At which strain along [110] under uniaxial stress does CdS (zinc blende) have a volume per atom of 24.154 Å³, within 0.008 Å³? This is determined with LDA calculations in VASP 6.6.1. The answer must come from runs at 0, +1, +2 and +3 %, since these are the only settings that can be computed.

The first run, at 0 %, gives 24.092 Å³. The current value is too low, and stretching a crystal usually gives it more volume. The search therefore moves to +1 %. The result there is 24.151 Å³. That meets the target within the tolerance. The search stops here after two runs.